The search covers 9 crystals that contain lutetium. For each candidate, the unnamed code calculates the Young's modulus with PBE. The target is 203.88 GPa, with a tolerance of 4.00 GPa.

Each candidate has a volume per atom from earlier calculations. These values are collected in the following table.

| candidate | structure | volume per atom (Å³) |
|---|---|---|
| LuNbGe2O8 | I-4m2 | 12.04 |
| LuScTaNbO8 | P2 | 12.33 |
| LuB3O6 | C2 | 12.63 |
| Lu3ScS4 | Pm-3m | 19.15 |
| LuSc3Au4Sn4 | P-43m | 23.42 |
| LuPtBi | half-Heusler | 24.84 |
| LuSc3Al2Ga2O12 | R3 | 10.68 |
| LuSc3S4 | Pm-3m | 18.27 |
| LaLuRh6B4 | P6/mmm | 13.47 |

Earlier results cover crystals that contain lutetium. They show that a larger volume per atom mostly comes with a lower Young's modulus. The workflow uses this to pick candidates.

1. Candidate one is Lu3ScS4. It yields 118.86 GPa.
2. The result lies below the target. The search moves to a smaller volume per atom. The next candidate is LuScTaNbO8, with 12.33 Å³. It yields 157.60 GPa.
3. The value falls short of the target. A crystal with a smaller volume per atom is chosen next: LuSc3Al2Ga2O12, at 10.68 Å³. It gives 206.05 GPa.

The target of 203.88 GPa is met by this crystal. The search stops after three runs.